### Searching crystals that contain calcium for a target effective hole mass

Which of 14 crystals that contain calcium has an effective hole mass of 2.104 mₑ, within 0.070 mₑ? Candidates are calculated one at a time with PBEsol in VASP 6.6.1. Known minimum direct gaps of the candidates, taken from earlier calculations:

```json
[
  {"candidate": "CaTiSb2S6", "structure": "R3", "minimum direct gap (eV)": 0.747},
  {"candidate": "BaCaHf2O6", "structure": "I-42m", "minimum direct gap (eV)": 4.084},
  {"candidate": "Ca3SbN", "structure": "Pm-3m", "minimum direct gap (eV)": 0.314},
  {"candidate": "CaGeS2", "structure": "R-3m", "minimum direct gap (eV)": 1.505},
  {"candidate": "NaCaAs", "structure": "P4/nmm", "minimum direct gap (eV)": 1.270},
  {"candidate": "SrCaTi2O6", "structure": "Fm-3m", "minimum direct gap (eV)": 1.835},
  {"candidate": "BaCa2Sn3O9", "structure": "P4/mmm", "minimum direct gap (eV)": 2.217},
  {"candidate": "CaF2", "structure": "Pnma", "minimum direct gap (eV)": 7.668},
  {"candidate": "Ca8MgCdSe10", "structure": "P3m1", "minimum direct gap (eV)": 1.230},
  {"candidate": "BaCaBr2F2", "structure": "R3m", "minimum direct gap (eV)": 4.662},
  {"candidate": "CaAlSbO", "structure": "P6_3mc", "minimum direct gap (eV)": 1.292},
  {"candidate": "Sr2Ca2As2O", "structure": "Cmm2", "minimum direct gap (eV)": 1.232},
  {"candidate": "BaCaMg4P4", "structure": "P2/m", "minimum direct gap (eV)": 1.214},
  {"candidate": "CaLiGaP2", "structure": "I-4m2", "minimum direct gap (eV)": 0.717}
]
```

Among crystals that contain calcium, a larger minimum direct gap has mostly gone with a larger effective hole mass in earlier results, so the choice is made with that in mind.

1. Starting with CaGeS2, the result is 0.390 mₑ.
2. Too low. Next is BaCaBr2F2, which has a larger minimum direct gap (4.662 eV), giving 1.808 mₑ.
3. Below target, so the next pick is CaF2, whose minimum direct gap, 7.668 eV, is larger. Result: 2.152 mₑ.

Close enough to 2.104 mₑ. This crystal is the one, found after three runs.